To find the strain along [001] under uniaxial stress giving Ni3Sn2Sb2 (C2/m) a transverse strain of -0.55 % (tolerance 0.10 %), a series of r2SCAN calculations was run in the unnamed plane-wave code. Calculations are available only at the following settings: -3, -1.5, +1.5 and +3 %.

The search starts at +3 %, with a result of -0.96 %.

The current result is too low. Since a crystal that is stretched in one direction usually shrinks across it, the next run uses +1.5 %, on the side this indicates. It gives -0.49 %. This is within the tolerance, and the search ends.